At which biaxial strain in the (11-20) plane does the Debye temperature of NaRhO2 (R-3m) reach 475 K, within 2 K? We answer this with PBEsol calculations in Quantum ESPRESSO 7.5. The settings available for the runs are 0, +1, +2 and +3 %, and no others.

First setting: 0 %. Result: 508 K.

The value from the first run, made at the extreme setting, is too high. With only one direction left, we take +1 % next. The result is 498 K.

The linear estimate from the last two runs puts the target near +3.3 %. We run at +3 %, the closest setting available, and get 476 K.

That is within the tolerance, and the search ends after three runs.